Effect of biaxial strain in the (001) plane on the volume per atom of Ni2SiGe (P2_1/m)

The aim is the biaxial strain in the (001) plane giving Ni2SiGe (P2_1/m) a volume per atom of 12.192 Å³, within 0.030 Å³, found by PBEsol calculations in VASP. Results are available solely for -2.4, -1.2, 0, +1.2 and +2.4 %.

The search starts at +1.2 %, with 12.622 Å³. The value so far is too high. Since stretching a crystal usually gives it more volume, the next run uses -1.2 %, which gives 12.339 Å³. By a straight line through the two latest runs, the target lies at about -2.4 %, so -2.4 % is next, giving 12.208 Å³. This is within the tolerance of the target, and the search ends.